This section determines the share of Mg replaced by Ge at which Mg3ZnO4 (Cmmm) has a formation energy of -2.39 eV/atom, within 0.08 eV/atom, using PBE in VASP 6.6.1. Calculations can only be run at 0, 33.3, 66.7 and 100 %.

At 66.7 %, the first run gives -1.23 eV/atom. One run leaves the direction open, and the value is too high. The second run, at 0 %, gives -2.37 eV/atom. With this, the search is complete after two runs.